For Al4C3 (R-3m), the Debye temperature depends on pressure. Which value gives 934 K, within 2 K? PBEsol calculations in VASP decide. Each run must use one of the listed settings. These are 0, 5, 10, 15 and 20 GPa.

At 5 GPa, the first run gives 921 K.

Too low, then. With one run, the direction is not yet clear. We try 0 GPa next and get 905 K.

The linear estimate from the last two runs is 9.1 GPa. Nearest to that is 10 GPa, which gives 934 K.

Close enough. The target of 934 K is reached, and the search ends after three runs.